This search looks for the biaxial strain in the (001) plane that gives PaIr3 (Cu3Au type) a maximum zone-centre phonon frequency without LO shift of 161.2 cm⁻¹, with a tolerance of 1.0 cm⁻¹. All runs use r2SCAN in VASP. Runs are available only at -2.4, -1.2, 0, +1.2 and +2.4 %.

The run at 0 % comes first and gives 167.8 cm⁻¹.

The value is above the target. To find the direction, a second run is made at +2.4 %, giving 160.9 cm⁻¹.

This lies within the tolerance of the target, so the search ends.